Calculations in VASP 6.6.1 with mBJ give the band gap of one candidate at a time. The search covers 13 crystals of three elements. The target is 2.06 eV, within 0.20 eV. All structures come from an earlier relaxation with PBEsol. Each candidate comes with a known mean atomic mass:

| candidate | structure | mean atomic mass (u) |
|---|---|---|
| CsReO4 | I4_1/amd | 63.85 |
| NaNbO3 | P4/mbm | 32.78 |
| Zr3HfO8 | Amm2 | 48.35 |
| WSeO6 | Fm-3m | 44.85 |
| MgCd3Se4 | P-43m | 84.68 |
| CsGeI3 | R3m | 117.25 |
| ZnCdO2 | R3m | 52.45 |
| Ga5CuSe8 | P-42m | 74.57 |
| KCdAs | P4/nmm | 75.48 |
| NaSbS2 | R-3m | 52.22 |
| NaTaO3 | P4/mbm | 50.39 |
| CaTiO3 | R-3 | 27.19 |
| MgHgO2 | P-4m2 | 64.22 |

We can use a trend here. Earlier results for crystals of three elements show that the band gap is mostly smaller where the mean atomic mass is higher. This points to the next candidate.

The search begins with CsGeI3. It gives 0.60 eV. This falls short. A lower mean atomic mass should help, so KCdAs is tried. Its mean atomic mass is 75.48 u, its result 1.43 eV. Next comes a linear estimate: a mean atomic mass of about 43.78 u. That points to WSeO6, whose mean atomic mass is 44.85 u. It gives 1.71 eV. That is too low. So a crystal with a lower mean atomic mass comes next: NaNbO3, whose mean atomic mass is 32.78 u. It gives 2.63 eV. The search ends here without a match. From the results so far and the rule behind the search, the wanted crystal should have a mean atomic mass between 32.78 u and 44.85 u. None of the untried candidates falls in that range. The closest result came from WSeO6, at 1.71 eV.